Using MACE-MPA-0 in MACE 0.3.16, I looked for the share of Sb replaced by As at which the longitudinal speed of sound of AlGa4Sb5 (Imm2) equals 4.877 km/s to within 0.030 km/s. Only the following settings could be computed: 40, 60, 80 and 100 %.

I began with 40 %, which gives 4.171 km/s.

Because I had started at an extreme setting and fallen short, there was only one direction left to go. I moved to 60 % and obtained 4.323 km/s.

The last step helped but was not enough. Going on to 100 %, I obtained 4.864 km/s.

Since this is within the tolerance, there was no need for another run.

Here is the full record of those runs, in the order they were made.

```json
[
  {"share replaced (%)": 40, "longitudinal speed of sound (km/s)": 4.171},
  {"share replaced (%)": 60, "longitudinal speed of sound (km/s)": 4.323},
  {"share replaced (%)": 100, "longitudinal speed of sound (km/s)": 4.864}
]
```